Among 14 crystals that contain germanium, a crystal with a longitudinal speed of sound of 2.4 km/s, within 0.2 km/s, is sought. The candidates are calculated individually with MACE-MPA-0 in MACE.

The table below lists the volume per atom of each candidate, taken from previous calculations.

| candidate | structure | volume per atom (Å³) |
|---|---|---|
| Si3Ge3Sn2 | Pm | 25.0 |
| Ru6Si2Ge | P-62m | 13.9 |
| Si8Ge3C5 | I-4m2 | 13.9 |
| HfSi2GeO8 | Immm | 9.5 |
| Ta4Co7Ge6 | Im-3m | 13.5 |
| Mg4SiGeO8 | I-4 | 12.2 |
| GeB4 | Cm | 9.8 |
| Zn6GeO7 | C2/m | 10.7 |
| Sc10Si3Ge3 | P-62m | 20.0 |
| Si5GePb2 | Cm | 25.3 |
| GeO2 | P3_121 | 14.4 |
| CoRuSiGe | P2_1 | 12.8 |
| Zn2SiGeSb4 | Pc | 28.9 |
| SiGe5Sb8 | Pm | 32.1 |

For crystals that contain germanium, previous results indicate that the longitudinal speed of sound is mostly lower where the volume per atom is larger. The choice of candidates is guided accordingly.

The search starts with Si8Ge3C5, and the result is 7.4 km/s. The last value being too high, SiGe5Sb8 follows, with a larger volume per atom of 32.1 Å³. It returns 2.5 km/s. This is the crystal that was sought, and the search ends here.